The task is to find which of 8 crystals of two elements has a minimum direct gap of 0.4 eV, within 0.1 eV. For this, the minimum direct gap of one candidate after another is calculated with revPBE+D3(BJ), using VASP. Before these calculations, the crystal structures had been relaxed with PBEsol. The mean atomic mass of each candidate is already known and is listed in the following table.

```
candidate    structure  mean atomic mass (u)
GaP               R-3m                 50.35
Rb3Sb         P6_3/mmc                 94.54
ZnSe       zinc blende                 72.18
Si3N4            I-43d                 20.04
Si3N4           P6_3/m                 20.04
Ge3N4           P6_3/m                 39.13
In2O3             R-3c                 55.53
Ga2O3             C2/m                 37.49
```

The choice of candidates can be guided by earlier results for crystals of two elements. In those, the minimum direct gap was mostly smaller when the mean atomic mass was higher. The first candidate is GaP, for which a minimum direct gap of 1.3 eV is obtained. The value is too high. The next candidate is therefore ZnSe, whose mean atomic mass of 72.18 u is higher, and 1.5 eV is found for it. For ZnSe, the result moved away from the target rather than towards it. It can be seen that mean atomic mass is not the only thing that matters. The search is therefore carried on. A higher mean atomic mass should bring the value down, so Rb3Sb is chosen, with 94.54 u. Its result is 0.4 eV. The target, 0.4 eV, is met within the tolerance, so the search ends with this crystal after three runs.